Search for the strain along [0001] under uniaxial stress that brings the mean nearest-neighbour distance of Zr (hcp) to 3.1920 Å, within 0.0020 Å. The values are calculated with EAM in LAMMPS. The calculations can be done at -0.5, 0, +0.5 and +1 % and at no other setting.

At +0.5 %, the first run gives 3.1965 Å. Because stretching a crystal usually moves its atoms apart and the current value is too high, the next setting to try is -0.5 %. This yields 3.1793 Å.

The target lies between the results at -0.5 % and +0.5 %. The next run is at 0 %, between them. It gives 3.1879 Å. The search ends without a match. The target 3.1920 Å falls between the results for 0 % and +0.5 %, two neighbouring settings. Neither lies within the tolerance. 0 % comes closest, at 3.1879 Å. Linear interpolation puts the target near +0.24 %.